This search seeks the share of Te replaced by Se for which CdTe (zinc blende) has a lattice parameter a of 6.214 Å, with a tolerance of 0.020 Å. Each run is a SevenNet-l3i5 calculation performed in SevenNet. Within this study, a crystal can be evaluated at 0, 25, 50, 75 and 100 % only.

The search begins at 50 %, where the result is 6.418 Å. As the result exceeds the target and its dependence on the setting is not yet known, a second point is taken at 100 %, which gives 6.210 Å. With this result inside the tolerance, the search is complete after two runs.